Using MACE-MPA-0 in MACE, I calculated the mean nearest-neighbour distance for one candidate at a time, to find which of 8 crystals of three elements reaches 2.198 Å within 0.020 Å.

Below is the mean atomic mass of every candidate, which did not need to be calculated:

| candidate | structure | mean atomic mass (u) |
|---|---|---|
| ZrTi7Si8 | Pmmm | 41 |
| Fe2CoNi | I-4m2 | 57 |
| Si7Ge2C | Cm | 35 |
| Zn3HgO4 | P3m1 | 58 |
| Al5BN6 | P3m1 | 19 |
| Ti2Co5Ir | Amm2 | 73 |
| YGaBi2 | P3m1 | 144 |
| SrNi2Ge2 | I4/mmm | 70 |

Among crystals of three elements, a higher mean atomic mass has mostly gone together with a larger mean nearest-neighbour distance in earlier results, and this guided the search.

The first calculation, for ZrTi7Si8, gave 2.605 Å.

To bring the value down, the next crystal needed a lower mean atomic mass. I took Al5BN6, with 19 u, and the result was 1.813 Å.

Joining the last two results by a straight line suggests a mean atomic mass of about 30 u. I took Si7Ge2C (35 u), the nearest of those left, and obtained 2.207 Å.

This is the crystal I was looking for, so the search ends here.